We look for the pressure that gives Cs2Pb2Br3Cl3 (P-4m2) a lattice parameter a of 5.67 Å, within 0.01 Å. Each run is a PET-MAD-S 1.6 calculation in UPET. Runs were possible at a fixed set of settings only. These were 0, 1, 2 and 4 GPa.

At 0 GPa, the calculation gives 5.82 Å. The search tries 1 GPa next and gets 5.74 Å. The reason for this choice is simple. The value was too high, and pressure usually shortens the lattice parameters. A linear estimate from the last two results points to about 1.9 GPa. We run the closest setting, 2 GPa, and get 5.67 Å. The value is within the tolerance. No further runs are needed.